Finding the pressure that gives Si3Ge2SnC2 (Amm2) a chosen lattice parameter c

For Si3Ge2SnC2 (Amm2), the question is which pressure gives a lattice parameter c of 10.67 Å within 0.01 Å. It is answered with PBEsol calculations, run in VASP. For this question the available settings are 0, 1.5, 3 and 6 GPa. No other values can be computed.

Starting at 0 GPa, the calculation gives 10.80 Å.

Here the value is too high, and pressure usually shortens the lattice parameters. This points to 3 GPa as the next setting, which yields 10.67 Å.

The target of 10.67 Å is met at 3 GPa, with a value of 10.67 Å, after two runs.